**Search over pressure for a given mean nearest-neighbour distance of Pd (fcc)**

The question is which pressure brings the mean nearest-neighbour distance of Pd (fcc) to 2.7072 Å, with a tolerance of 0.0020 Å. It is answered with PBEsol calculations in VASP 6.6.1. The available settings are limited to 0, 2.5, 5 and 7.5 GPa.

The initial run is at 0 GPa. It gives 2.7389 Å. So far the result is too high. It is known that pressure usually brings the atoms closer together. This points to 2.5 GPa as the next setting, and it gives 2.7281 Å. Fitting a straight line to the last two results puts the target near 7.3 GPa. The run is made at 7.5 GPa, the nearest available setting, giving 2.7084 Å. This is within the tolerance, and the search ends here.